## Tuning the band gap of GaSe (single layer) by share of Se replaced by Te

Which share of Se replaced by Te gives GaSe (single layer) a band gap of 2.229 eV, within 0.030 eV? Runs with HSE06@PBE in GPAW 26.7.0 settle it. All geometries come from an earlier relaxation with PBE. The available settings are 0, 33.3, 50, 83.3 and 100 %, and no others can be run.

A run at 50 % yields 2.327 eV. The result is too high, and a single run cannot tell which way to move. At 0 % it is 2.599 eV. The last two results, joined by a straight line, hit the target at about 68 %. A run at 83.3 %, the nearest setting, gives 2.167 eV. No available setting reaches 2.229 eV within the tolerance. The results for 50 % and 83.3 %, which are neighbours, enclose it. Of these, 83.3 % is closer, giving 2.167 eV. Drawing a straight line between them, the target is met near 70 %.